In this example we want to find the biaxial strain in the (001) plane at which the band gap of LiAlO2 (P4_12_12) comes to 4.55 eV, within 0.01 eV. We answer this with calculations using PBE in SIESTA. Only -1.6, -0.8, 0, +0.8 and +1.6 % are available as settings for the runs, and any answer must be chosen from among them.

We begin with a first run at -0.8 %, which gives 4.53 eV.
The value falls short of the target, but we need a second point to see the trend. At 0 % we obtain 4.48 eV.
The direction of the last step was wrong, so we switch to the other side with a run at -1.6 %. This yields 4.58 eV.
The search stops at this point because the target 4.55 eV falls between the results of the neighbouring settings -1.6 % and -0.8 %, and both lie outside the tolerance. The closer one is -0.8 %, giving 4.53 eV. Interpolating along a straight line between the two results places the target at about -1.12 %.

All the runs from this walk-through are gathered in the next table, listed from first to last.

| strain (%) | band gap (eV) |
|---|---|
| -0.8 | 4.53 |
| 0 | 4.48 |
| -1.6 | 4.58 |